Which of these 14 crystals of space group Pmm2 has an effective hole mass of 0.21 mₑ, within 0.04 mₑ? The effective hole mass is calculated for one candidate at a time with r2SCAN in the unnamed plane-wave code.

From earlier calculations, we already know the minimum direct gap of every candidate. The table lists them.

```
candidate,minimum direct gap (eV)
Al3In3Sb5As,0.8
Ta2NbVO10,1.9
MgZn5Te6,1.9
AlGa3Sb3P,0.5
Sr2TaBiO6,2.5
Cs2Sn2Br3Cl3,1.1
Cs2Pb2IBr2Cl3,2.0
SrTiSnPbO6,3.2
Al2GaInSb4,0.9
ZrSnPb2O6,3.0
Si7Ge,0.9
Al6Sb5P,1.0
MgZn5S6,2.8
Zr2CdPbS6,1.3
```

Earlier results for crystals of space group Pmm2 show that those with a larger minimum direct gap mostly have a larger effective hole mass. We use this to choose the next candidate.

1. We start with ZrSnPb2O6 and get 0.67 mₑ.
2. Since the result is too high, we turn to Cs2Pb2IBr2Cl3, which has a smaller minimum direct gap (2.0 eV). It gives 0.21 mₑ.

That matches 0.21 mₑ within the tolerance, so this is our crystal.